Search among crystals with the half-Heusler structure for a target bulk modulus

This search looks among 10 crystals with the half-Heusler structure for a bulk modulus of 28 GPa, within 4 GPa, calculating one candidate at a time with PET-OMAD-S in UPET. Values of the volume per atom from earlier calculations are collected below for all candidates.

<table>
<tr><th>candidate</th><th>volume per atom (Å³)</th></tr>
<tr><td>MgAgSn</td><td>22.30</td></tr>
<tr><td>CaAuAs</td><td>22.72</td></tr>
<tr><td>HfNiSn</td><td>18.39</td></tr>
<tr><td>NaSrP</td><td>28.44</td></tr>
<tr><td>ZrRuSb</td><td>20.50</td></tr>
<tr><td>MgCuSn</td><td>19.38</td></tr>
<tr><td>MgAuSn</td><td>21.97</td></tr>
<tr><td>AlCuRu</td><td>14.67</td></tr>
<tr><td>TiNiSi</td><td>14.03</td></tr>
<tr><td>NbRhGe</td><td>17.16</td></tr>
</table>

For crystals with the half-Heusler structure, earlier results indicate that the bulk modulus is mostly lower where the volume per atom is larger, which informs the choice of candidate.

For the first candidate, NbRhGe, the result is 189 GPa. NaSrP follows, as its volume per atom of 28.44 Å³ is larger and the last result was too high. The result is 29 GPa. With the target of 28 GPa met within the tolerance, this crystal is the one that was looked for.